We search 11 films with (001) faces that contain oxygen for one with an ionisation energy of 8.669 eV to within 0.200 eV. Candidates are calculated one after another using r2SCAN in VASP.

As a starting point, the table below gives the mean nearest-neighbour distance of each candidate, taken from earlier calculations.

```
candidate,crystal structure,film,mean nearest-neighbour distance (Å)
HfO2(001),P4_2/mnm,9.6 Å,1.9669
Sr2PdO3(001),Immm,6.4 Å,2.2139
KTcO4(001),I4_1/a,12.6 Å,1.8889
SiGeO4(001),P-42_1m,11.2 Å,1.7909
MgGeO3(001),Pnma,5.0 Å,1.8604
LiScO2(001),P4_12_12,8.2 Å,1.9240
ScNbO4(001),P2/c,7.6 Å,1.9185
LiInSi2O6(001),C2/c,10.1 Å,1.6817
BaCuO2(001),Cmcm,4.0 Å,2.0165
Ta2O5(001),C2/c,8.0 Å,1.8449
CaTiO3(001),Pnma,5.3 Å,1.9394
```

Earlier results for films with (001) faces that contain oxygen show that those with a larger mean nearest-neighbour distance mostly have a lower ionisation energy. This tendency guides the choice among the candidates.

The first candidate is KTcO4(001), with an ionisation energy of 7.921 eV. With the result below the target, we continue with Ta2O5(001), whose mean nearest-neighbour distance is smaller at 1.8449 Å. It gives 8.675 eV. This crystal is therefore the one that was sought, and the search ends after two runs.